# Tuning the mean nearest-neighbour distance of ZnCdSi2O6 (Cm) through the biaxial strain in the (010) plane

For ZnCdSi2O6 (Cm), the biaxial strain in the (010) plane is varied until the mean nearest-neighbour distance reaches 1.8581 Å within 0.0020 Å. Each run is a PET-OMat-S calculation in UPET. Results are available for -1.5, -0.75, 0, +0.75 and +1.5 %, and nowhere in between.

Starting at 0 % gives a value of 1.8426 Å. So far the result is too low, and stretching a crystal usually moves its atoms apart. This points to +0.75 % as the next setting. It gives 1.8509 Å. A linear estimate from the previous two runs gives about +1.40 %. Next comes +1.5 %, the nearest available setting, with 1.8589 Å. With the target of 1.8581 Å met within the tolerance, the search ends.